This section finds the share of Al replaced by Ti giving AlN (rock salt) a density of states near the Fermi level of 0.27 states/eV per atom, within 0.01 states/eV per atom, using PBEsol calculations in FLEUR MaX-R8.1. All structures had been relaxed beforehand using r2SCAN. Calculations are available only at 25, 50, 75 and 100 %.

The search starts at 75 %, which gives 0.39 states/eV per atom.

The result is too high. A second point at 100 % is needed to establish the direction. It gives 0.42 states/eV per atom.

Wrong direction. Next run at 25 %, on the opposite side: 0.17 states/eV per atom.

The last two runs, joined by a straight line, give an estimate of 55 %. At 50 %, the nearest setting available, the result is 0.27 states/eV per atom.

That lies within the tolerance, so no further runs are made.